Calculations with PBE+D3 (GPAW) were run on one candidate after the other to find which of 8 films that contain gallium has an electron affinity of 4.11 eV, with a tolerance of 0.03 eV. Structural relaxation had been carried out separately with PBE, prior to the calculations reported here. Listed below is the band gap for each candidate, as known from earlier calculations.

| candidate | crystal structure | film | band gap (eV) |
|---|---|---|---|
| GaInAsP(11-20) | P3m1 | 8.3 Å | 1.387 |
| Ga2InAsP2(100) | – | 8 Å, As at the surface | 1.266 |
| AlGa2As2N(010) | Imm2 | 7.7 Å | 0.184 |
| Ga3As2P(100) | Imm2 | 6.0 Å | 0.404 |
| AlGaSbP(11-20) | R3m | 4.1 Å | 1.683 |
| Ga2AsP(11-20) | – | 8 Å, As at the surface | 1.658 |
| GaSb(110) | zinc blende | 13.2 Å | 0.418 |
| Ga2SbP(11-20) | – | 8 Å, Sb at the surface | 1.330 |

The choice of candidates was guided by earlier results for films that contain gallium, in which those with a larger band gap mostly show a smaller electron affinity. To begin, Ga3As2P(100) is taken, giving an electron affinity of 4.75 eV. The value lies above the target. The search therefore moves to Ga2SbP(11-20), whose band gap of 1.330 eV is larger, and obtains 3.49 eV. Since the value is below the target, the next choice is GaSb(110), whose band gap is smaller at 0.418 eV. The result is 4.09 eV. This matches 4.11 eV within the tolerance, and the search ends with this crystal.